## Finding the biaxial strain in the (110) plane that gives Mn2Co2N (P4/mmm) the wanted density of states near the Fermi level

To find at which biaxial strain in the (110) plane the density of states near the Fermi level of Mn2Co2N (P4/mmm) comes to 1.290 states/eV per atom, within 0.004 states/eV per atom, we ran calculations with PBEsol in SIESTA 5.4.2. Runs are possible at -2, -1, 0, +1 and +2 % and at no other setting.

At 0 %, the first calculation gives 1.260 states/eV per atom. That is below the target, but one point does not tell which way to go. A run at −1 % gives 1.289 states/eV per atom. With this result inside the tolerance, the search for 1.290 states/eV per atom is complete after two runs.